## Identifying a crystal with a specified band gap among crystals that contain lithium

The task is to identify, among 9 crystals that contain lithium, one with a band gap of 1.33 eV within 0.09 eV. Calculations with optB88-vdW in VASP are carried out for one candidate at a time. The table below gives the known mean atomic mass for every candidate.

```
candidate            mean atomic mass (u)
LiNb2AgO6 (R3)                       39.7
LiAl2Ni (Heusler)                    29.9
Li2O (antifluorite)                  10.0
LiAl2Ir (Heusler)                    63.3
Li2NbBiO6 (R3)                       41.2
LiGaSe2 (P-4m2)                      58.7
Li2BeSnS4 (I-4)                      33.7
LiInAg2 (Heusler)                    84.4
Li3As (Fm-3m)                        23.9
```

The choice among the candidates draws on earlier results for crystals that contain lithium, in which those with a higher mean atomic mass mostly have a smaller band gap. The search started from LiGaSe2, for which the calculated band gap is 1.17 eV. The last result is too low, so a crystal with a lower mean atomic mass was taken next: Li2NbBiO6, with a mean atomic mass of 41.2 u. It gave 1.39 eV. This crystal is therefore the one sought, and the search is concluded after two runs.